**Search for a target formation energy among crystals that contain copper**

We search 12 crystals that contain copper for a formation energy of -0.497 eV/atom, within 0.060 eV/atom, calculating one candidate at a time with PBEsol in GPAW. The table below lists the volume per atom of each candidate from earlier calculations.

| candidate | structure | volume per atom (Å³) |
|---|---|---|
| ZnCuS2 | P3m1 | 18.09 |
| CuAgPdSn | Pmn2_1 | 15.88 |
| CoCuSn2 | P-3m1 | 17.26 |
| FeCuPt2 | P4/mmm | 13.53 |
| LaCdCuPd | F-43m | 20.14 |
| LaNi2Cu3 | Cmmm | 14.53 |
| CoCu | Imma | 10.96 |
| LiTi4CuS8 | F-43m | 17.62 |
| Al2CuSe4 | spinel | 20.24 |
| ZrCu | WC type | 17.19 |
| CoCuF8 | C2 | 11.68 |
| CoCu | Fd-3m | 10.95 |

Earlier results for crystals that contain copper show that those with a larger volume per atom mostly have a lower formation energy. This trend guides the choice of candidates.

For the first candidate, FeCuPt2, the formation energy comes out as -0.147 eV/atom.

The value is too high, so we turn to CuAgPdSn, whose volume per atom is larger at 15.88 Å³. Its result is -0.196 eV/atom.

Being above the target, this calls for a larger volume per atom. ZnCuS2, at 18.09 Å³, gives -0.482 eV/atom.

This crystal meets the target of -0.497 eV/atom within the tolerance, and the search stops.